**Matching the Debye temperature to a target across crystals that contain caesium**

Among 14 crystals that contain caesium, which reaches a Debye temperature of 108 K to within 5 K? UPET 0.3.1 calculations with PET-MAD-S 1.6, one candidate at a time, will tell. The candidates and their known mean atomic mass:

```
candidate	mean atomic mass (u)
Cs2SnBr3Cl3 (R-3m)	81.2
CsRbHfF6 (P3m1)	56.8
Cs2Rb2PBr (R-3m)	91.3
Cs2InAgClF5 (I4mm)	61.9
Cs2WCl6 (Fm-3m)	73.6
CsRb3F4 (Pm-3m)	58.2
CsNaGeF6 (F-43m)	38.1
CsRbNa2Be2F8 (P3)	31.0
CsNaGeCl6 (F-43m)	49.0
CsPbCl2F (Cmmm)	86.0
Cs3RbAu4 (Im-3m)	159.0
CsK3Cl4 (Pm-3m)	49.0
CsPbI3 (Pnma)	144.2
Cs2HF (R-3m)	71.5
```

Among crystals that contain caesium, a higher mean atomic mass has mostly gone with a lower Debye temperature in earlier results, and the search uses this.

Starting with Cs2InAgClF5, the Debye temperature comes out at 203 K. Above the target. Next is Cs3RbAu4, whose mean atomic mass is higher at 159.0 u, with a result of 104 K. This crystal is the one sought, and the search ends here.